Runs with r2SCAN in VASP 6.6.1 are to find the thickness of a film with (001) faces at which the band gap of HfO2 (I4_1/amd) is 4.05 eV, within 0.02 eV. Relaxation of the structures was done earlier, with PBE. The settings are limited to 5.3, 7.9, 10.6 and 13.2 Å.

Beginning at 13.2 Å: 3.99 eV. With the first run at an end of the range and its value too low, only one direction is left. Running 7.9 Å gives 4.17 eV. The target lies between the results at 7.9 Å and 13.2 Å, so next is 10.6 Å: 4.05 eV. This lies within tolerance. No further runs are needed.